Among 8 crystals of three elements, we seek one whose quasiparticle mass enhancement is 1.16 within 0.02, calculating candidates one by one with PBEsol+DMFT in w2dynamics. The crystal structures had previously been relaxed with r2SCAN. The DMFT results are for the paramagnetic state at 600 K. Earlier calculations give the maximum lasting d-shell moment of each candidate, as listed in the table below.

| candidate | structure | max. lasting moment of a d shell (μB) |
|---|---|---|
| Co2SiGe3 | Pn-3m | 0.05 |
| Ti3NiS6 | R-3 | 0.31 |
| TaNbGe | I4/mmm | 0.10 |
| TiAl5Co | P4/mmm | 0.15 |
| La4Ni3O8 | I4/mmm | 0.48 |
| Al7Ni5Pt2 | P2/m | 0.04 |
| Al2W5Mo | P-4m2 | 0.03 |
| Ga4Co3Ir | Im-3m | 0.26 |

Earlier results for crystals of three elements show that those with a larger maximum lasting d-shell moment mostly have a larger quasiparticle mass enhancement, and this guides the choice of candidate.

First in line is Al2W5Mo, with a calculated quasiparticle mass enhancement of 1.02. The next candidate, Co2SiGe3, has a larger maximum lasting d-shell moment, namely 0.05 μB, since the last result was too low. Its value is 1.15. The result agrees with the target of 1.16 to within the tolerance, so this crystal is the one required.